Selecting crystals that contain platinum by density of states near the Fermi level

Which of 13 crystals that contain platinum has a density of states near the Fermi level of 0.14 states/eV per atom, within 0.02 states/eV per atom? The density of states near the Fermi level is calculated with r2SCAN in VASP 6.6.1, one candidate at a time.

Earlier calculations provide the mean nearest-neighbour distance for all candidates, as shown here.

```
candidate     structure  mean nearest-neighbour distance (Å)
PtSe          rock salt                               2.6245
ThPt2       cubic Laves                               2.9174
NiPtRu2Si4           Pm                               2.3776
ZrPtRuSi2         I-4m2                               2.4812
Pt2SiGe          P4/mmm                               2.6336
PtPbTeS             R3m                               2.7030
Pt4SiGe          P4/mmm                               2.4807
PtWMo2           P4/mmm                               2.7823
Pt2SiGe          Pmc2_1                               2.4315
CoNiPtSi6          Imm2                               2.3254
AlPt               R-3m                               2.6250
Al3Cu2Pt         P4/mmm                               2.5943
Pt2Mo              Immm                               2.7306
```

Among crystals that contain platinum, a larger mean nearest-neighbour distance has mostly gone with a higher density of states near the Fermi level in earlier results. The choice of the next candidate relies on this, within crystals that contain platinum only. First candidate: Pt4SiGe, giving 0.25 states/eV per atom. The next candidate, NiPtRu2Si4, has a smaller mean nearest-neighbour distance of 2.3776 Å and gives 0.17 states/eV per atom. A straight line through the last two results puts the target at a mean nearest-neighbour distance of about 2.3389 Å. CoNiPtSi6 comes nearest among those left (2.3254 Å) and gives 0.14 states/eV per atom. With this result the crystal meets the target of 0.14 states/eV per atom, after three runs in all.